PET-MAD-S 1.6 calculations in UPET, one candidate at a time, are used to find which of 9 crystals of space group P3m1 that contain tin reaches a shear modulus of 31.73 GPa within 1.00 GPa.

The mean nearest-neighbour distance of each candidate is known from earlier calculations, as listed below.

```
candidate	mean nearest-neighbour distance (Å)
CuPdSnSb	2.678
Si3Ge9Sn4	2.500
Si4Ge5Sn3	2.476
Si6Ge9Sn	2.423
AgPdSnSb	2.746
NbSiGe2Sn2C2	2.157
InAgAuSn	2.814
Si4Ge7Sn	2.433
AuPdSnSb	2.761
```

Earlier results show that crystals of space group P3m1 that contain tin with a larger mean nearest-neighbour distance mostly have a lower shear modulus. The selection follows this trend. The first candidate, InAgAuSn, gives 11.10 GPa. This is too low, so a crystal with a smaller mean nearest-neighbour distance follows: Si4Ge5Sn3 (2.476 Å), giving 35.47 GPa. Joining the last two results by a straight line gives a mean nearest-neighbour distance of about 2.528 Å for the target. Si3Ge9Sn4, with 2.500 Å, is nearest and gives 31.20 GPa. This is the crystal sought, found after three runs.